For Ta2O5 (Cmmm), the pressure is sought at which its volume per atom comes to 13.62 Å³, within 0.02 Å³, by means of PET-MAD-S 1.6 calculations performed with UPET. Calculations are available only at 0, 2.5, 5 and 7.5 GPa, so the answer can be given only in terms of these settings.

The search begins at 5 GPa, where the calculation yields 13.48 Å³.

The value obtained so far is too low, and since pressure lowers the volume per atom, the next run was placed at 2.5 GPa, which gave 13.63 Å³.

Since this agrees with the target of 13.62 Å³ within the tolerance, no further runs are needed.